Calculations at the SCAN level in GPAW 26.7.0 are used here to find, one by one, which of 12 crystals that contain sulfur has a band gap of 2.5 eV, within 0.1 eV. All structures come from an earlier relaxation with r2SCAN. Below, each candidate is listed with its known mean atomic mass.

```
candidate          mean atomic mass (u)
CsAlS2 (C2/c)                        56
GaInCu2S4 (I-42m)                    55
Cd3HgS4 (P3m1)                       83
GaInAg2S4 (I-42m)                    66
GaInS3 (Cc)                          56
ZnS (zinc blende)                    49
ZnCd3SeS3 (Pm)                       72
InAgS2 (I-42d)                       72
GaInAu2S4 (I-42m)                    88
Mg3HgS4 (P3m1)                       50
Li2GaInS4 (I-42m)                    41
Y2SbTe2S (P-3m1)                     98
```

For crystals that contain sulfur, earlier results indicate that band gap mostly falls where mean atomic mass is higher. The search uses this to pick candidates.

The first candidate is GaInAg2S4, with a band gap of 0.8 eV.

Too low. Next is Li2GaInS4, whose mean atomic mass of 41 u is lower, with a result of 2.5 eV.

That matches 2.5 eV closely enough, so the search stops after two runs.